For a set of 12 crystals of space group Cmc2_1, the task is to find one with a formation energy of -2.2982 eV/atom, within 0.0900 eV/atom. Candidates are calculated one by one with PBE+D3(BJ) in GPAW.

The following table gives the known mean atomic mass of each candidate.

| candidate | mean atomic mass (u) |
|---|---|
| AlHO2 | 15.00 |
| In2Te5 | 123.95 |
| ZrPbTe4 | 134.80 |
| WTeC | 107.82 |
| SnO | 67.35 |
| ScHS2 | 27.52 |
| ZrGeTe4 | 112.38 |
| CrI2 | 101.93 |
| HfSiTe4 | 119.50 |
| MoTeC | 78.52 |
| MgSn2O3 | 51.62 |
| ZrTiTe4 | 108.25 |

Among crystals of space group Cmc2_1, a higher mean atomic mass has mostly come with a higher formation energy in earlier results. The search used this to decide which candidate to try. Starting with ScHS2, the calculated formation energy is -1.3502 eV/atom. The result is above the target, so we choose a crystal with a lower mean atomic mass, namely AlHO2 (15.00 u). It gives -2.3180 eV/atom. This is within the tolerance, and the search ended after two runs with this crystal.